Calculations with PBE in GPAW are used to find the strain along [100] under uniaxial stress at which Al3In3Ni4 (P2/m) has a uniaxial stress of −2.28 GPa. A deviation of up to 0.40 GPa is accepted. A run can be set up at -2.4, -1.2, +1.2 and +2.4 %, but not at any other setting.

At +1.2 %, the first value is 2.04 GPa. The current result is too high, and more stretching needs more tensile stress. The search therefore continues with −2.4 %, which gives −4.55 GPa. By a linear estimate from the last two runs, the target lies at about −1.2 %. The next run uses the nearest setting, −1.2 %, and gives −2.19 GPa. This is within the tolerance. The search is complete.

Below is a summary of all the runs, kept in the order in which they were done.

```json
[
  {"strain (%)": 1.2, "uniaxial stress (GPa)": 2.04},
  {"strain (%)": -2.4, "uniaxial stress (GPa)": -4.55},
  {"strain (%)": -1.2, "uniaxial stress (GPa)": -2.19}
]
```